The question is which of 11 crystals of space group P6mm has a volume per atom of 24.34 Å³, within 0.60 Å³. The volume per atom is calculated with PBE in VASP 6.6.1, one candidate at a time. Already known for every crystal is the mean atomic mass, given in the table below.

```
candidate  mean atomic mass (u)
ZnBe4Te                      38
MgZn2O3                      34
ZnGe2N2                      48
MoH3                         25
Ga3SbN2                      60
MgSi3N2                      23
GaSb5                       113
Ho2BN3                       64
Ca2Ta3O                     107
KNd2Sb3                     115
Ba2Hf2O                     130
```

The choice is guided by a trend seen in earlier results for crystals of space group P6mm: a higher mean atomic mass mostly goes with a larger volume per atom. First up is MgSi3N2, which gives 16.63 Å³. With the last result too low, Ho2BN3 follows (mean atomic mass 64 u, which is higher), and it gives 19.60 Å³. Based on a straight line through the previous two results, a mean atomic mass of about 129 u should do it. That makes Ba2Hf2O (130 u) the best choice left, and it gives 31.35 Å³. Since the result is above the target, I picked Ca2Ta3O, with a lower mean atomic mass of 107 u, and got 24.63 Å³. Close enough: this is the crystal that was wanted.